Among 10 crystals of two elements, a crystal with an elastic constant C44 of 120.8 GPa, within 8.0 GPa, was sought. Candidates were calculated one after another using r2SCAN in the unnamed code.

The following values of volume per atom, one per candidate, came from earlier calculations.

<table>
<tr><th>candidate</th><th>volume per atom (Å³)</th></tr>
<tr><td>SiC4 (R-3m)</td><td>7.581</td></tr>
<tr><td>K2O (antifluorite)</td><td>21.478</td></tr>
<tr><td>Pd3Mo (I4/mmm)</td><td>14.788</td></tr>
<tr><td>CoGe (CsCl type)</td><td>12.151</td></tr>
<tr><td>SiSn5 (P-3m1)</td><td>32.599</td></tr>
<tr><td>YCu (CsCl type)</td><td>20.785</td></tr>
<tr><td>NbN (I4_1md)</td><td>10.870</td></tr>
<tr><td>Ni2Ir7 (P-31m)</td><td>13.526</td></tr>
<tr><td>GaRu (CsCl type)</td><td>13.478</td></tr>
<tr><td>GeO2 (Pa-3)</td><td>8.617</td></tr>
</table>

Earlier results for crystals of two elements showed that those with a larger volume per atom mostly had a lower elastic constant C44. This guided the choice of candidates.

The first candidate was GeO2, with an elastic constant C44 of 173.4 GPa. To bring the value down toward the target, GaRu was taken next for its larger volume per atom of 13.478 Å³. The result was 123.8 GPa. Its result lay close enough to the target of 120.8 GPa, so this was the crystal that was looked for.